The maximum zone-centre phonon frequency without LO shift of 8 crystals that contain germanium is calculated one candidate after another with LDA in SIESTA 5.4.2, until one is within 8.00 cm⁻¹ of 192.71 cm⁻¹. Values of the volume per atom from earlier calculations are available for the candidates and are summarised below.

```
candidate	structure	volume per atom (Å³)
GeSb2Te3Se	R3m	28.61
YGe	Cmcm	21.56
GeSb2Se4	R3m	25.23
Si2GeSn	R3m	23.93
GePbAs2	I-42d	25.00
SiGe2	I-4m2	21.67
SiGe	P3m1	21.17
PdIrGe	P6_3/mmc	14.13
```

For crystals that contain germanium, earlier results indicate that the maximum zone-centre phonon frequency without LO shift is mostly lower when the volume per atom is larger. This rule guided the next choice.

The search begins with GePbAs2, which gives 269.42 cm⁻¹. The value is above the target, and GeSb2Te3Se, with a larger volume per atom of 28.61 Å³, is tried next. It gives 188.14 cm⁻¹. This crystal is therefore the one that was looked for.